Find the strain along [010] under uniaxial stress for which the uniaxial stress of Pb2SeS (Pmm2) is −2.0 GPa, to within 0.4 GPa. The uniaxial stress comes from PET-MAD-S 1.6 calculations in UPET. The available settings are -3, -1.5, +1.5 and +3 %. There are no runs at any other setting.

The first run is at +1.5 % and gives 1.5 GPa. The value so far is too high. Since more stretching needs more tensile stress, the next setting to try is −1.5 %, on the side that this points to. It gives −1.9 GPa. That meets the target of −2.0 GPa within the tolerance, which ends the search.